**Locating a given band gap among crystals that contain selenium**

Calculations with LDA in CP2K are used to find, among 13 crystals that contain selenium, one whose band gap equals 0.365 eV within 0.060 eV. One candidate is calculated at a time. All calculations start from structures previously relaxed with r2SCAN. The candidates and their known mean atomic mass are as follows.

| candidate | structure | mean atomic mass (u) |
|---|---|---|
| Cd5Te2Se3 | R3m | 105 |
| Zn5Te2Se3 | R3m | 82 |
| Hg5Te2Se3 | R3m | 150 |
| Mg2ZnCdSe4 | P4/mmm | 68 |
| MnSeO4 | Cmcm | 33 |
| ZnCu2GeSe4 | I-4 | 73 |
| GeSn2TeSe3 | P1 | 96 |
| Hg5SeS4 | Imm2 | 121 |
| Mg5Se2S3 | I-4m2 | 38 |
| Mg3Se2S | P-3m1 | 44 |
| Zn5Te2Se2S | Imm2 | 77 |
| Zn5SeS4 | Imm2 | 53 |
| Zn5Se2S3 | Cm | 58 |

Earlier results for crystals that contain selenium show that those with a higher mean atomic mass mostly have a smaller band gap. This guides the choice of the next candidate.

Calculated first, GeSn2TeSe3 has a band gap of 0.000 eV.

This result is too low. A crystal with a lower mean atomic mass is therefore next. This is Zn5Te2Se3, with a mean atomic mass of 82 u. It gives 0.356 eV.

The result is close enough to 0.365 eV, so this is the crystal that was looked for. The search took two runs.